The aim is to locate the biaxial strain in the (100) plane for which the mean nearest-neighbour distance of ZnCu2GeTe4 (I-42m) comes to 2.587 Å within 0.001 Å, using r2SCAN in VASP 6.6.1. Runs are only possible at -1, 0, +1 and +2 %, so the answer has to come from one of those settings.

The first run, at 0 %, gives 2.580 Å.

Because stretching a crystal usually moves its atoms apart, a result that is too low points toward +1 %. Running that setting gives 2.587 Å. That is within the tolerance of the target, so the search stops here.